Setting the mean nearest-neighbour distance of Si5Ge3 (P3m1) through the shear strain between [1-100] and [11-20]

For Si5Ge3 (P3m1), the aim is to find the shear strain between [1-100] and [11-20] at which the mean nearest-neighbour distance becomes 2.3692 Å, within 0.0004 Å. This was done with Tersoff, using LAMMPS 22 Jul 2025. Keep in mind that we can run it at 0, +1.8, +3.6 and +5.4 %, and at no other setting.

The first setting tried was +3.6 %, and it gave 2.3720 Å.

This is above the target, but a single run doesn't show which way to move. A second run at +5.4 % gave 2.3692 Å. That meets the target within the tolerance, so there was no need to go further. In all, the search used two runs.